The aim is to find the biaxial strain in the (110) plane at which TiAlIrRu (P4mm) has a density of 10.565 g/cm³, within 0.020 g/cm³. The runs were made with PBEsol in GPAW. The choice is limited to 0, +1.2, +2.4 and +3.6 %, since these are the only settings at which runs can be made.

At 0 %, the first run yields 11.051 g/cm³. It is known that stretching a crystal usually lowers its density. As the value obtained so far is too high, the search moves to +1.2 %, and the result there is 10.883 g/cm³. Drawing a straight line through the two latest points puts the target at roughly +3.5 %. At +3.6 %, the nearest available setting, the result is 10.568 g/cm³. This meets the target: at +3.6 %, the result is 10.568 g/cm³, after three runs in total.